**Adjusting the thickness of a film with (001) faces to reach a set electron affinity in SiO2 (P4_12_12)**

The aim was to find the thickness of a film with (001) faces for which SiO2 (P4_12_12) has an electron affinity of 4.73 eV, to a tolerance of 0.01 eV. Calculations were carried out with PBE in GPAW. Runs are available at 5.3, 7.1, 8.8 and 10.6 Å and at no other settings.

The first run was performed at 10.6 Å and gave 4.51 eV. An extreme setting was used for the first run, and its value fell short of the target. The remaining candidates therefore all lay to one side of it. Moving to 8.8 Å gave 4.57 eV. The last step moved in the right direction but not far enough, so the next calculation was made further on, at 5.3 Å. It gave 4.73 eV. The result is within the tolerance, and no further runs were needed. In total the search took three runs.